Looking through crystals of space group I4/m that contain nitrogen for a given lattice parameter a

This entry records a search among 12 crystals of space group I4/m that contain nitrogen for a lattice parameter a of 7.01 Å, within 0.04 Å. I run PBE in VASP 6.6.1 for one candidate at a time. For each candidate the table gives the known mean atomic mass.

| candidate | mean atomic mass (u) |
|---|---|
| V5CN4 | 32.27 |
| Ti4NbN5 | 35.44 |
| YSc4N5 | 33.88 |
| ScHf4N5 | 82.90 |
| HfNb4N5 | 62.01 |
| YIn4N5 | 61.82 |
| Sb4N5 | 61.90 |
| Li6NCl3 | 16.20 |
| Nb4CN4 | 48.85 |
| Li6Br3N | 29.54 |
| Zr5CN4 | 52.42 |
| Hf5CN4 | 96.05 |

I rely on a trend seen in earlier results for crystals of space group I4/m that contain nitrogen: those with a higher mean atomic mass mostly have a larger lattice parameter a.

I start with Zr5CN4, which gives 7.31 Å. The result is too high. Next is Ti4NbN5, whose mean atomic mass is lower at 35.44 u, and it gives 6.77 Å. Drawing a straight line through the two most recent results, the target corresponds to a mean atomic mass of roughly 42.99 u. Of the candidates left, Nb4CN4 (48.85 u) is nearest, and its result is 7.03 Å. That matches the target of 7.01 Å, so the search ends here after three runs.